Calculations with PBEsol, done in GPAW, are used to find the pressure at which the density of NiCu (P3m1) comes to 9.32 g/cm³, within a tolerance of 0.02 g/cm³. For reference, the available settings are 0, 2, 4 and 8 GPa, and no others.

A first run is made at 4 GPa. The result is 9.51 g/cm³. It is known that pressure raises the density. With the current value too high, the next setting to try is 2 GPa, which yields 9.42 g/cm³. A linear estimate from the last two runs puts the target near -0.2 GPa. The closest setting that can be used is 0 GPa, and it gives 9.32 g/cm³. This falls within the tolerance, so the search is complete.